We searched for the biaxial strain in the (0001) plane at which LaCo3B4O12 (R32) had a band gap of 0.426 eV, allowing a deviation of 0.009 eV. All runs used PBEsol in SIESTA. We restricted ourselves to 0, +1, +2 and +3 %, because no calculations could be carried out at any other setting.

The first run, at 0 %, gave 0.542 eV. We had started at one end of the range, and the result there was already too high. Because no setting lay further out on that side, the search could only continue in the other direction. The next run used +1 % and returned 0.488 eV. We drew a straight line through the last two results. It crossed the target at about +2.1 %, so we ran the nearest available setting, +2 %, and got 0.430 eV. This was within the tolerance, so the search stopped here.